**Screening crystals of four elements for a chosen value of the electronic permittivity**

This section seeks, among 9 crystals of four elements, one whose electronic permittivity is 3.8 within 0.1. Each candidate is calculated in turn with r2SCAN+D3(BJ) in the unnamed code. All calculations start from structures relaxed earlier with r2SCAN.

Listed in the following table is the band gap of each candidate, as obtained in earlier calculations.

```
candidate        band gap (eV)
Cs2BiSbO4 (C2)             2.7
Na2BiSbO4 (C2)             1.5
Li3Al2GaO6 (Cm)            2.2
InGaZnO4 (R3m)             1.8
ZnAlGaO4 (R3m)             2.5
Ag2BiSbO4 (C2)             1.3
K2BiSbO4 (C2)              2.1
ScZnGaO4 (R3m)             2.9
Si3GeSn2N8 (Cc)            2.5
```

Within crystals of four elements, earlier results show that the electronic permittivity is mostly lower where the band gap is larger. This tendency guides the selection.

A first calculation for InGaZnO4 yields 4.1.

The result is too high, so the next candidate should have a larger band gap: K2BiSbO4, at 2.1 eV, which gives 3.8.

After two runs, K2BiSbO4 is found to meet the target of 3.8 with 3.8.